**Looking through crystals that contain gallium for the required density**

My aim is a crystal among 13 crystals that contain gallium with a density of 4.022 g/cm³, give or take 0.060 g/cm³. I run PBEsol+D3(BJ) calculations in GPAW for one candidate after another. The following table lists the known mean atomic mass for each candidate.

```
candidate,structure,mean atomic mass (u)
Ga2InAs3,P3m1,79.84
GaInS2,R3m,62.17
Al4GaInAs6,C222,61.83
GaAl3N4,P-4m2,25.84
GaBAsN,P-6m2,42.37
GaBP2,P-4m2,35.62
Al2GaIn3As3P3,Cm,65.49
Ga2AsP,Pmn2_1,61.34
AlGaSbAs,P3m1,73.35
GaBSbP,P3m1,58.32
AlGaIn2As3P,Cm,72.76
AlGa2As3,Imm2,65.20
Ga4C,P-43m,58.18
```

Earlier results for crystals that contain gallium show that those with a higher mean atomic mass mostly have a higher density, and I used this to guide my choice. I started with Al2GaIn3As3P3. Its density comes out as 4.643 g/cm³. Since the result is too high, I moved to Ga4C, whose mean atomic mass is lower at 58.18 u. The result is 6.255 g/cm³. The rule of thumb failed for Ga4C, whose result moved away from the target. The mean atomic mass alone does not settle it, so the search continues. Since the result is too high, I moved to GaAl3N4, whose mean atomic mass is lower at 25.84 u. The result is 4.009 g/cm³. With this result, I have found the crystal I was looking for, after three runs.